Using r2SCAN in GPAW 26.7.0, we seek the biaxial strain in the (10-10) plane for which the band gap of MgTe (wurtzite) comes to 2.850 eV, allowing a tolerance of 0.030 eV. Before these calculations, the structures had been relaxed with PBEsol. Only the settings 0, +1.5, +3 and +4.5 % were available for the calculations, and any answer must be drawn from them.

We begin at +4.5 %, which yields 2.659 eV. With the first run at a limit of the range and its value too low, the search could move in one direction only. It turned next to +1.5 %, and the result was 3.063 eV. Following a linear estimate of about +3.1 % from the last two runs, we take the closest available setting, +3 %, which gives 2.865 eV. This lies within the tolerance, so the search ends here.